Crystals of two elements: screening by minimum direct gap

Which of 16 crystals of two elements has a minimum direct gap of 1.6 eV, within 0.1 eV? To answer this, the minimum direct gap is computed for each candidate in turn, with LAK in VASP. Structural relaxation preceded these calculations and was performed with r2SCAN.

The table below lists each candidate together with its mean atomic mass, which is already known.

| candidate | structure | mean atomic mass (u) |
|---|---|---|
| ZrSe2 | P4_2/nmc | 83 |
| InS | Pnnm | 73 |
| Nb2O5 | P2/m | 38 |
| ZnTe | P6_3mc | 96 |
| SnO2 | Fd-3m | 50 |
| ZrO2 | P4_2/nmc | 41 |
| InBr3 | P6_3/m | 89 |
| RbO | Immm | 51 |
| ZnO | rock salt | 41 |
| K2S | antifluorite | 37 |
| Si3Ge2 | Imm2 | 46 |
| Sn3N4 | I-43d | 59 |
| Ga2Te3 | Imm2 | 104 |
| Ta2S5 | C2/m | 75 |
| SiC | P3m1 | 20 |
| TiO2 | P6_222 | 27 |

Earlier results for crystals of two elements show that a higher mean atomic mass mostly goes with a smaller minimum direct gap. This tendency guided the choice of candidates.

ZrO2 is calculated first and gives 4.8 eV. To lower the result, a candidate with a higher mean atomic mass is selected: Ga2Te3 (104 u), giving 0.9 eV. A straight line through the last two results puts the target at a mean atomic mass of about 93 u. Of the remaining candidates, ZnTe comes nearest, with 96 u, and gives 2.1 eV. The search ended without a result. On the evidence of the computed values and the rule that guided the selection, the sought crystal would have a mean atomic mass between 96 u and 104 u, but none of the remaining untried candidates falls within that range. The closest value obtained was that of ZnTe, at 2.1 eV.